# Searching crystals of space group I-4m2 that contain selenium for a target mean nearest-neighbour distance

Which of 11 crystals of space group I-4m2 that contain selenium reaches a mean nearest-neighbour distance of 2.7521 Å within 0.0100 Å? I address this with MACE-MPA-0 calculations in MACE, one candidate after another. The following table lists the mean atomic mass of all candidates, which is known beforehand.

| candidate | mean atomic mass (u) |
|---|---|
| Mg3Se2S | 43.8 |
| Cd3SeS2 | 80.1 |
| Sn4TeSeS2 | 93.2 |
| InGeBiSe4 | 101.8 |
| GeSb2Te2Se2 | 104.2 |
| Cd5Te4Se | 115.1 |
| CaZrAu2Se4 | 105.1 |
| Mg3Hg2Se5 | 86.9 |
| MnCdTeSe | 93.5 |
| CdHgTeSe | 129.9 |
| ZrSeO | 62.1 |

In earlier results for crystals of space group I-4m2 that contain selenium, candidates with a higher mean atomic mass mostly showed a larger mean nearest-neighbour distance. I choose the next candidate accordingly. I start with MnCdTeSe, whose mean nearest-neighbour distance comes out as 2.6726 Å. With the result below the target, I move to CaZrAu2Se4, whose mean atomic mass of 105.1 u is higher. The calculation gives 2.7520 Å. This crystal is the one sought, as its value is close enough to 2.7521 Å to meet the tolerance.